### Target lattice parameter c for AlIn3SbP3 (Amm2): search over the share of P replaced by As

The lattice parameter c of AlIn3SbP3 (Amm2) is to be brought to 12.0743 Å, within 0.0200 Å, by choice of the share of P replaced by As. Runs at several settings are calculated with LDA in SIESTA. Only the settings 0, 33.3, 66.7, 83.3 and 100 % can be used for the runs.

The search is started at 66.7 %, where 12.0343 Å results. This is too low, and with one run it is not yet known which way to go. A second run is made at 100 %, giving 12.1433 Å. Linear estimation from the last two runs points to about 79 %, so 83.3 % is used as the nearest setting. This yields 12.0871 Å. This result is accepted, as it falls within the tolerance of the target. The search required three runs.

All runs described above are listed in the table below, in the order in which they were carried out.

```
share replaced (%)    c (Å)
66.7                12.0343
100                 12.1433
83.3                12.0871
```